## Finding the biaxial strain in the (001) plane that gives LaAs (rock salt) a chosen density

This part searches for a value of the biaxial strain in the (001) plane that brings the density of LaAs (rock salt) to 5.831 g/cm³. Results within 0.020 g/cm³ count as a match. The method is PBE, and the program is VASP. Results can be computed for 0, +1.5, +3 and +4.5 %, but not for any other setting.

The search begins at 0 %. Here the result is 5.981 g/cm³. So far the result is too high. Since stretching a crystal usually lowers its density, the next setting should be +1.5 %. The run with +1.5 % gives 5.832 g/cm³. The target of 5.831 g/cm³ is met within the tolerance. The search took two runs.